There are 11 crystals that contain niobium to choose from. We want one with a formation energy of -0.5014 eV/atom, give or take 0.0600 eV/atom. Each candidate is calculated in turn with rev-vdW-DF2 in VASP 6.6.1. Past calculations have worked out the mean nearest-neighbour distance for each of these crystals. The table below collects them.

```
candidate   structure  mean nearest-neighbour distance (Å)
TaNbTe2Se2       P3m1                               2.6728
TaNbW2S8        P-6m2                               2.4451
NbTeS           P-6m2                               2.6517
HfNbTe4         P-6m2                               2.8523
Ti2TaNbSi4       Pmmm                               2.5756
NbSnSe4          C2/m                               2.6364
Ba2NbSbO6        Pmm2                               2.2090
NbInPb2O6        Pmm2                               2.0436
NbMoS4          P-6m2                               2.4427
TiNb2Se6          R-3                               2.5741
NbTeSe         P6_3mc                               2.6729
```

Earlier results for crystals that contain niobium show a pattern. Those with a larger mean nearest-neighbour distance mostly have a higher formation energy. This guides the choice of the next candidate.

We start with NbInPb2O6. The result is -1.9679 eV/atom.

That is too low. So the next crystal should have a larger mean nearest-neighbour distance. We pick TiNb2Se6, with 2.5741 Å. It gives -0.9454 eV/atom.

A linear estimate points to a mean nearest-neighbour distance near 2.8045 Å. The nearest remaining candidate is HfNbTe4, with 2.8523 Å. Its result is -0.5387 eV/atom.

This crystal is the one that was sought, and the search stops.